## Matching a wanted electronic permittivity for C (diamond) by adjusting the biaxial strain in the (001) plane

For C (diamond), which biaxial strain in the (001) plane brings the electronic permittivity to 5.847, within 0.005? Each trial is a PBEsol calculation in VASP. The available settings are -2, -1, 0, +1 and +2 %. There are no runs at any other setting.

At 0 %, the result is 5.873. That is too high, and one run does not tell us which way to go. So a second run at -2 %: it gives 5.828. A linear estimate from the last two runs gives about -1.2 %. The closest available setting is -1 %, and it gives 5.849. That is close enough to 5.847, within the tolerance, so the search ends after three runs.